The question is at which biaxial strain in the (001) plane the mean nearest-neighbour distance of Sr2CuTeO6 (I4/m) reaches 2.084 Å, within 0.001 Å. Calculations with r2SCAN in VASP 6.6.1 answer it. Calculations are available only at 0, +0.8, +1.6 and +2.4 %.

A first calculation at 0 % yields 2.072 Å. At this point the value is too low. The relevant fact is that stretching a crystal usually moves its atoms apart. This points to +1.6 % as the next setting. The run gives 2.080 Å.

Drawing a straight line through the last two results gives about +2.40 % for the target. The nearest setting available is +2.4 %. It yields 2.084 Å. This is within the tolerance of the target. The search stops here.